### Tuning the in-plane stress of Hf2SiC (R-3m) by biaxial strain in the (0001) plane

Aim: the biaxial strain in the (0001) plane that brings the in-plane stress of Hf2SiC (R-3m) to −5.102 GPa, within 0.500 GPa. Method: PBE in VASP 6.6.1. I can run the calculations only at the following settings: -2, -1, +1 and +2 %.

My first calculation is at +1 %, with a result of 2.402 GPa.
The result so far is too high. Since more stretching needs more tensile stress, I move to −1 %, which gives −2.567 GPa.
A straight line through the last two runs reaches the target at about −2.0 %. The nearest available setting is −2 %, which gives −5.219 GPa.
That meets the target of −5.102 GPa within the tolerance, and the search ends after three runs.